### Selecting from crystals of space group C2/m by maximum zone-centre phonon frequency without LO shift

Candidates from 14 crystals of space group C2/m are calculated one by one with MACE-MPA-0 in MACE 0.3.16 until one has a maximum zone-centre phonon frequency without LO shift of 119.5 cm⁻¹ within 20.0 cm⁻¹. Previously calculated mean nearest-neighbour distances of the candidates are given in the table below.

| candidate | mean nearest-neighbour distance (Å) |
|---|---|
| Sc5B2N7 | 1.83 |
| Zr4Cr3N7 | 2.11 |
| Zn2BeHg2O5 | 1.93 |
| CdPb4Te5 | 3.19 |
| Ba2ZrRuO6 | 2.20 |
| Mn2Co4NiPdO8 | 1.94 |
| Cu5Pt | 2.60 |
| Pt5Si3Ge2 | 2.45 |
| Mg2ZnHg3O6 | 2.04 |
| Sr2ZrRuO6 | 2.13 |
| Zn6HgO7 | 2.13 |
| TaNb3O8 | 2.02 |
| Mg6ZnCdSe8 | 2.74 |
| Co2NiIrSi8 | 2.33 |

Among crystals of space group C2/m, a larger mean nearest-neighbour distance has mostly gone with a lower maximum zone-centre phonon frequency without LO shift in earlier results. The choice is guided by this.

1. The first candidate, Sc5B2N7, gives 1104.8 cm⁻¹.
2. This is too high, so a crystal with a larger mean nearest-neighbour distance follows: CdPb4Te5 (3.19 Å), which gives 105.7 cm⁻¹.

The search therefore ends here, with this crystal as the one sought.